At which biaxial strain in the (0001) plane does the density of AlInO3 (R3) reach 5.47 g/cm³, within 0.01 g/cm³? MACE-MPA-0 calculations in MACE 0.3.16 answer this. You can run the calculation at 0, +0.75, +1.5 and +2.25 %, but at no other setting.

A first calculation at 0 % yields 5.65 g/cm³. The current result is too high. Because stretching a crystal usually lowers its density, the step goes to +1.5 %. It gives 5.53 g/cm³. A straight line through the last two results points to roughly +2.25 %. We take +2.25 %, the nearest setting available, and get 5.47 g/cm³. That meets the target 5.47 g/cm³ within the tolerance. Search complete after three runs.

All runs described above appear below in the order in which they were carried out.

| strain (%) | density (g/cm³) |
|---|---|
| 0 | 5.65 |
| 1.5 | 5.53 |
| 2.25 | 5.47 |